We want to know at what pressure the lattice parameter a of C (diamond) comes to 3.5599 Å, give or take 0.0010 Å. To find out, we run LCBOP in LAMMPS 22 Jul 2025. The available settings are 0, 2, 4, 6 and 8 GPa. Nothing in between can be computed.

At 0 GPa, our first calculation gives 3.5652 Å.

We know that pressure usually shortens the lattice parameters. With the current value too high, that points towards 2 GPa, and the run there gives 3.5599 Å.

This value is close enough to the target, and we stop after two runs.